Adjusting pressure to reach a target minimum direct gap in InAgO2 (R-3m)

At which pressure does the minimum direct gap of InAgO2 (R-3m) reach 1.36 eV, within 0.02 eV? We answer this with calculations using PBEsol in Quantum ESPRESSO 7.5. For this question, the set of allowed settings is fixed: 0, 5, 10 and 20 GPa.

Run 1 is at 0 GPa and gives 1.03 eV. The result of the first run, made at the edge of the range of settings, was below the target. This leaves settings on one side only. Of these, 10 GPa is run next, with the result 1.22 eV. A straight line through the last two runs reaches the target at about 17.4 GPa. The nearest available setting is 20 GPa, and it gives 1.35 eV. This lies within the tolerance around the target, and the search is complete after three runs.